Using PBE in CP2K, the minimum direct gap was calculated for one candidate at a time, to find which of 15 crystals that contain scandium reaches 1.66 eV, within 0.10 eV. For reference, here is the formation energy of every candidate, taken from previous calculations.

| candidate | structure | formation energy (eV/atom) |
|---|---|---|
| Sr2ScTaO6 | C2/m | -3.263 |
| Sc4GaIn2N7 | Imm2 | -1.001 |
| KScTaBiO6 | P4mm | -2.138 |
| Sc4Al2InN7 | R3m | -1.373 |
| ScGaAsN | P3m1 | -0.886 |
| ScTa2AlO8 | Imm2 | -3.056 |
| YSc3InN5 | Cm | -1.444 |
| LaSc2BiO6 | R32 | -2.828 |
| ScGaInN3 | Imm2 | -0.501 |
| ScSbTe3 | Cc | -0.530 |
| Y2Sc3GaN6 | R3 | -1.487 |
| ScInO3 | Cm | -2.455 |
| Sc2Al3BiO9 | Cmmm | -2.522 |
| Sc3GaN4 | P4/mmm | -1.411 |
| LuScTaNbO8 | P2 | -3.176 |

Earlier data on crystals that contain scandium point the way here. Those with a higher formation energy mostly show a smaller minimum direct gap.

First in line is ScGaAsN. Its minimum direct gap is 1.28 eV.

The result lies below the target. We therefore moved to a lower formation energy and tried Sc4Al2InN7 (-1.373 eV/atom), which gives 1.66 eV.

This crystal meets the target of 1.66 eV and is the one we wanted. The search took two runs.